The transverse strain of CdSe (zinc blende) is calculated at several values of strain along [110] under uniaxial stress with r2SCAN in the unnamed code, until it reaches 1.109 % to within 0.100 %. Runs can be carried out at -3, -1.5, +1.5 and +3 %, and nowhere in between.

The search begins at +1.5 %, which gives -0.548 %. At this stage the result is too low. It is known that a crystal that is stretched in one direction usually shrinks across it, so the search moved to -1.5 %, which gave 0.531 %.

A straight line through the last two runs reaches the target at about -3.1 %. The nearest available setting is -3 %, which gives 1.051 %. The result is within the tolerance, and no further runs are needed.